Using the share of Zr replaced by In to bring the longitudinal speed of sound of ZrN (rock salt) to a chosen value

We used VASP with PBEsol to work out which share of Zr replaced by In gave ZrN (rock salt) a longitudinal speed of sound of 7.00 km/s, allowing 0.10 km/s either way. Only the settings 0, 25, 50 and 100 % are admissible for the calculations.

We opened with a run at 0 %. It returned 8.11 km/s.

That first run, at the outermost setting, gave a value that was too high. Nothing lay past it, so we went the other way to 50 %, and the result was 6.29 km/s.

Going by a straight line through the two latest results, the target sat at roughly 30 %. The closest setting on offer was 25 %, which came out at 7.06 km/s.

That fell inside the tolerance, and we were done after three runs.

To keep track, we put all of those runs into one table, in the order we ran them.

```
share replaced (%)  longitudinal speed of sound (km/s)
0                                                 8.11
50                                                6.29
25                                                7.06
```